This search goes through 8 crystals that contain gallium to find one with a formation energy of −0.6850 eV/atom within 0.0200 eV/atom. The calculations use PBEsol in Quantum ESPRESSO 7.5, one crystal at a time.

Each candidate's mean atomic mass, which is known beforehand, is given below.

\begin{tabular}{lrr}
\hline
candidate & structure & mean atomic mass (u) \\
\hline
AlGa5In2P8 & P3m1 & 53.31 \\
YAlGa2As4 & Pm & 69.38 \\
AlGa2InO6 & Pm & 37.72 \\
Ga2InAs2P & P3m1 & 72.51 \\
AlGaIn4As5P & Cm & 80.13 \\
Al2Ga5As6N & Cm & 61.87 \\
Ga4InSb4P & Cm & 91.17 \\
Ga2Pt & antifluorite & 111.51 \\
\hline
\end{tabular}

The choice of candidates is guided by earlier results for crystals that contain gallium, in which a higher mean atomic mass mostly came with a higher formation energy.

We start with AlGaIn4As5P, which gives −0.2466 eV/atom.

This is too high, so a crystal with a lower mean atomic mass is next: Al2Ga5As6N, whose mean atomic mass is 61.87 u. It gives −0.2798 eV/atom.

The result lies above the target. We therefore move to a lower mean atomic mass and calculate AlGa5In2P8 (53.31 u), which yields −0.3456 eV/atom.

That is above the target, so we choose AlGa2InO6, whose mean atomic mass of 37.72 u is lower. It gives −2.0662 eV/atom.

According to the search rule and the results of the four runs made so far, the wanted mean atomic mass lies between 37.72 u and 53.31 u. None of the crystals not yet tried lies in that range. The search therefore ends without a match, the closest result being that of AlGa5In2P8 at −0.3456 eV/atom.